Calculations with PET-OMAD-S in UPET are carried out at several settings of biaxial strain in its plane in order to determine where the maximum zone-centre phonon frequency without LO shift of NbSeS (single layer) reaches 363.13 cm⁻¹, within 1.00 cm⁻¹. Runs can be carried out at -0.75, 0, +0.75 and +1.5 % only.

At 0 %, the starting point, the calculation returns 355.97 cm⁻¹. The value falls short of the target, but one run alone does not indicate the direction of change. A second calculation at +0.75 % gives 349.40 cm⁻¹. The straight line through the two latest results crosses the target at about -0.82 %. Accordingly, the next run is made at -0.75 %, the closest available setting. It gives 362.59 cm⁻¹. The deviation from 363.13 cm⁻¹ is within the tolerance. The search is therefore complete after three runs.